The task is to find, among 9 crystals that contain tungsten, one whose density of states near the Fermi level is 0.440 states/eV per atom within 0.020 states/eV per atom. The density of states near the Fermi level comes from WC calculations in FLEUR MaX-R8.1, run for one candidate at a time. The crystal structures were relaxed with r2SCAN beforehand, and these calculations use those geometries. Every candidate has a known mean atomic mass, shown in the following table.

| candidate | mean atomic mass (u) |
|---|---|
| Nb3Al2W3 (Pmm2) | 111 |
| TaWSiC (Pmm2) | 101 |
| Nb3AlPtW3 (R3) | 132 |
| W2Mo3N5 (P-6m2) | 73 |
| W2MoSi6 (C2/m) | 70 |
| Ti2WSi2 (P4/mbm) | 67 |
| Ti2AlW (P4/mmm) | 77 |
| VWB2 (Amm2) | 64 |
| VWSi3Ge (Cm) | 65 |

The choice follows a trend seen in earlier results for crystals that contain tungsten: those with a higher mean atomic mass mostly have a higher density of states near the Fermi level as well. The first candidate is Ti2WSi2, with a density of states near the Fermi level of 0.405 states/eV per atom. To bring the value up, the next candidate has a higher mean atomic mass: W2MoSi6 (70 u). The result is 0.084 states/eV per atom. The value for W2MoSi6 went away from the target despite its mean atomic mass, so that property alone does not settle it. The search goes on from here. To bring the value up, the next candidate has a higher mean atomic mass: TaWSiC (101 u). The result is 0.424 states/eV per atom. This is close enough to 0.440 states/eV per atom, and the search ends here after three runs.